This search concerns LaScAl2O6 (Imm2): which pressure gives a lattice parameter a of 5.342 Å, within 0.002 Å? Each run is a MACE-MPA-0 calculation in MACE. The settings available for the runs are 0, 1.5, 3 and 4.5 GPa, and no others.

The search opens with a run at 0 GPa, which gives 5.355 Å. Because pressure usually shortens the lattice parameters and the current value is too high, the next setting to try is 3 GPa. This yields 5.327 Å. A linear estimate based on the last two runs gives 1.4 GPa. Next is 1.5 GPa, the closest available setting, with a result of 5.341 Å. The value lies within the tolerance of the target, so no further runs are needed.

The runs described above are summarized below in the order they were performed.

\begin{tabular}{lr}
\hline
pressure (GPa) & a (Å) \\
\hline
0 & 5.355 \\
3 & 5.327 \\
1.5 & 5.341 \\
\hline
\end{tabular}